Locating the biaxial strain in the (110) plane at which Hf2SiSnO8 (I-4m2) reaches the wanted density

We look for the biaxial strain in the (110) plane that gives Hf2SiSnO8 (I-4m2) a density of 7.52 g/cm³, to within 0.02 g/cm³, using PBEsol in VASP. We can run the calculations only at -4.5, -3, -1.5 and 0 %.

The run at 0 % gives 7.39 g/cm³. The current value is too low. Because stretching a crystal usually lowers its density, the search continues with -3 % and gets 7.57 g/cm³. From the last two runs a straight line gives roughly -2.2 %. We take -1.5 % as the nearest setting. Result: 7.48 g/cm³. Neither -3 % nor -1.5 % gives a result within the tolerance of the target value, although 7.52 g/cm³ lies between them and the two settings are neighbours. -1.5 % is closer, at 7.48 g/cm³. Drawing a straight line between the two results, the target falls at about -2.2 %.

All runs so far appear here in order:

```
strain (%)  density (g/cm³)
0                      7.39
-3                     7.57
-1.5                   7.48
```